# Finding the strain along [110] under uniaxial stress that gives GaAs (zinc blende) a chosen transverse strain

For GaAs (zinc blende), we search for the strain along [110] under uniaxial stress that brings the transverse strain to 0.584 % within 0.060 %. Each run is a GFN1-xTB calculation in tblite 0.8.0. Only the settings -2.4, -1.2, +1.2 and +2.4 % can be computed, and the search is restricted to these values.

We start at -1.2 % and obtain 0.310 %. The result so far is too low, and a crystal that is stretched in one direction usually shrinks across it. On that basis the search continues with -2.4 %, which returns 0.605 %. The result lies within the tolerance, which completes the search after two runs. Interpolation between the runs puts exactly 0.584 % at roughly -2.31 %.